Identifying a crystal with a set ionisation energy among films that contain sodium

The aim is an ionisation energy of 4.30 eV (within 0.20 eV) among 11 films that contain sodium. LDA calculations in CP2K treat one candidate at a time. Prior to these calculations, the geometries were relaxed using PBE.

As a starting point, the table below gives the band gap of each candidate from earlier calculations.

| candidate | crystal structure | film | band gap (eV) |
|---|---|---|---|
| NaVO3(001) | C2/c | 5.6 Å | 3.05 |
| Na2SO4(001) | Fddd | 6.2 Å | 4.34 |
| NaAlAsI(110) | Fmmm | 5.9 Å | 0.65 |
| Na4ZrCO6(100) | C2 | 4.7 Å | 2.38 |
| K2NaAlAs2(010) | Ibam | 15.1 Å | 0.74 |
| K2NaCl3(110) | I4/mmm | 12.4 Å | 4.54 |
| Na4H3F(110) | P4/mmm | 4.8 Å | 3.16 |
| Na3Sb(10-10) | P6_3/mmc | 4.6 Å | 0.41 |
| Na3AsSe4(100) | P-42_1c | 18.6 Å | 0.54 |
| Na2Bi2TeS3(010) | Cm | 8.3 Å | 1.46 |
| Na2S(010) | Pnma | 6.5 Å | 1.54 |

Within films that contain sodium, previous results link a larger band gap mostly to a higher ionisation energy. The next candidate is chosen with this in mind. First in line is K2NaAlAs2(010), with an ionisation energy of 2.22 eV. A larger band gap is needed, and Na4ZrCO6(100) (2.38 eV) is calculated next, returning 4.32 eV. This crystal is the one sought, and the search ends after two runs.